The question addressed is at which strain along [100] under uniaxial stress the mean nearest-neighbour distance of Na2CaIN (P4/mmm) comes to 2.6282 Å, within 0.0008 Å. It is answered with PBE calculations in the unnamed code. The available settings are limited to -3, -1.5, 0, +1.5 and +3 %.

The first run, at 0 %, gives 2.6259 Å. The value obtained so far is too low. Since stretching a crystal usually moves its atoms apart, +3 % was run next, and 2.6305 Å was obtained. From a straight line through the two most recent results, the target is expected near +1.5 %. At +1.5 %, the closest available setting, 2.6280 Å is obtained. The result is close enough to 2.6282 Å, so the search is ended. In total, three runs were made.